Target: a formation energy of −1.03 eV/atom, with a tolerance of 0.04 eV/atom. Candidates: 9 crystals that contain gallium. Each is calculated in turn with WC in GPAW. The candidates and their volume per atom, as found in earlier calculations, are these:

```json
[
  {"candidate": "NaGa2TlTe4", "structure": "I422", "volume per atom (Å³)": 28.4},
  {"candidate": "Ga2SbP", "structure": "P4/mmm", "volume per atom (Å³)": 20.2},
  {"candidate": "ScGaN2", "structure": "P4/mmm", "volume per atom (Å³)": 10.5},
  {"candidate": "LiGaS2", "structure": "I-42d", "volume per atom (Å³)": 20.1},
  {"candidate": "Ga3AsP2", "structure": "P3m1", "volume per atom (Å³)": 21.4},
  {"candidate": "GaAlAs2", "structure": "P4/mmm", "volume per atom (Å³)": 18.6},
  {"candidate": "AlGaPN", "structure": "I2_12_12_1", "volume per atom (Å³)": 15.2},
  {"candidate": "AlGaSbP", "structure": "P3m1", "volume per atom (Å³)": 24.6},
  {"candidate": "ScGa2InO6", "structure": "P-6m2", "volume per atom (Å³)": 11.5}
]
```

Among crystals that contain gallium, a larger volume per atom has mostly gone with a higher formation energy in earlier results, and this guides which candidate we try.

First up is NaGa2TlTe4, which gives −0.46 eV/atom. The value is above the target. A smaller volume per atom is therefore sought, and AlGaSbP (24.6 Å³) is calculated next, giving −0.20 eV/atom. This step, to AlGaSbP, went against the expected trend and away from the target. So the volume per atom is only part of the picture, and the search continues. To lower the result, a candidate with a smaller volume per atom is selected, namely GaAlAs2 (18.6 Å³). It yields −0.15 eV/atom. The result for GaAlAs2 moved away from the target, against the rule of thumb, so the volume per atom is not all that counts. The search goes on. To bring the value down, the next candidate should have a smaller volume per atom. The choice is ScGaN2, at 10.5 Å³, which gives −1.03 eV/atom. That matches the target within the tolerance. This crystal is the one we were looking for.